Which of 14 crystals of space group P-3m1 has an elastic constant C33 of 147.45 GPa, within 10.00 GPa? Candidates are calculated one at a time with PET-MAD-S 1.6 in UPET. The table below lists the volume per atom of each candidate, taken from earlier calculations.

```
candidate    volume per atom (Å³)
Al2W4CN                     12.81
InAu3Ge4                    20.76
BaCaGa4P4                   22.29
CaPb2Sb2                    33.99
Hf3CN2                      11.96
ScAg3Bi2Se6                 23.89
BaSn2Sb2                    35.50
Hf2TiSi3                    17.88
SrAl2Ga2                    23.96
Cs4PdPtC4                   29.14
YSc2N3                      12.39
Al2GaF9                     12.18
YGe2Pb2                     28.57
SnP                         25.49
```

For crystals of space group P-3m1, earlier results indicate that the elastic constant C33 is mostly lower when the volume per atom is larger. This rule guided the next choice.

1. For the first candidate, SnP, the result is 50.58 GPa.
2. Because the result is too low, BaCaGa4P4 is calculated next, as its volume per atom of 22.29 Å³ is smaller. It gives 120.88 GPa.
3. From the last two results, a linear estimate gives roughly 21.08 Å³ for the volume per atom. The candidate left that comes nearest is InAu3Ge4 (20.76 Å³). It gives 94.08 GPa.
4. For InAu3Ge4, the result moved away from the target despite the rule of thumb. This indicates that volume per atom alone is not decisive. Since the value is too low, the next candidate should have a smaller volume per atom. Hf2TiSi3 (17.88 Å³) is chosen and gives 145.76 GPa.

With this result the search is complete: this crystal is the one required.